This record addresses the following question: at which pressure does the density of Ti2SiGe (Pmmm) reach 5.64 g/cm³, within 0.03 g/cm³? The answer is determined by calculations with optB88-vdW in VASP 6.6.1. The search is restricted to the computed settings, namely 0, 5, 10 and 15 GPa.

The search begins at 0 GPa, where the result is 5.21 g/cm³.

As pressure raises the density, and the value obtained so far was too low, the search continued with 10 GPa. The result was 5.64 g/cm³. With this result the target of 5.64 g/cm³ is met within the tolerance, and the search ends.